The question: at which biaxial strain in the (100) plane does the mean nearest-neighbour distance of MnCdTe2 (Pmmm) reach 2.923 Å, within 0.003 Å? We answer it with PBE calculations in the unnamed plane-wave code. The available settings are -2, -1, 0, +1 and +2 %. No other values can be run.

Starting at +1 % gives 2.982 Å. The value so far is too high. Since stretching a crystal usually moves its atoms apart, the next setting is 0 %. It gives 2.979 Å. That moved toward the target but did not reach it. We continue to -1 %, which gives 2.968 Å. The value moved the right way. It is still short of the target. At -2 %, further on, it is 2.924 Å. That is close enough to 2.923 Å. We stop here.